## A crystal with a set density of states near the Fermi level, sought among crystals that contain hydrogen

Using LDA in GPAW 26.7.0, we calculate the density of states near the Fermi level of one candidate after another from 9 crystals that contain hydrogen until one comes within 0.01 states/eV per atom of 0.18 states/eV per atom. The geometries were not relaxed with the method used here but beforehand with rev-vdW-DF2.

As a guide, the table below shows the mean atomic mass of each candidate, known beforehand.

```
candidate        mean atomic mass (u)
SnPbH8 (Amm2)                      33
GeH4 (Pmma)                        15
CoPbH3 (Cmcm)                      54
CdCuH2F2 (Cmmm)                    36
CdHgH2F2 (Cmmm)                    59
CoSnH3 (Cmcm)                      36
SnPbSbH (Amm2)                    112
AuBiH4 (Cmmm)                      68
GePbH8 (Amm2)                      29
```

Since earlier results for crystals that contain hydrogen show the density of states near the Fermi level mostly to be higher when the mean atomic mass is higher, the candidates are chosen with this in mind.

First, GeH4 is calculated, giving 0.14 states/eV per atom. The result is below the target. We therefore move to a higher mean atomic mass and take GePbH8 (29 u), which gives 0.18 states/eV per atom. This crystal meets the requirement, and the search is complete.